**Finding the right biaxial strain in the (010) plane for a chosen density in MoB (Cmcm)**

Calculations with LDA, run in VASP 6.6.1, are used here to find the biaxial strain in the (010) plane that brings the density of MoB (Cmcm) to 8.78 g/cm³ within 0.01 g/cm³. Not every setting is open to calculation. Runs can be carried out at -0.5, 0, +0.5 and +1 % only.

Starting at 0 %, the calculation gives 8.83 g/cm³. It is well established that stretching a crystal usually lowers its density. Given that the current value is too high, +0.5 % is the natural next choice, and it yields 8.77 g/cm³. This lands close enough to the target of 8.78 g/cm³, and the search stops there. For exactly 8.78 g/cm³, interpolation between the runs gives a setting of about +0.417 %.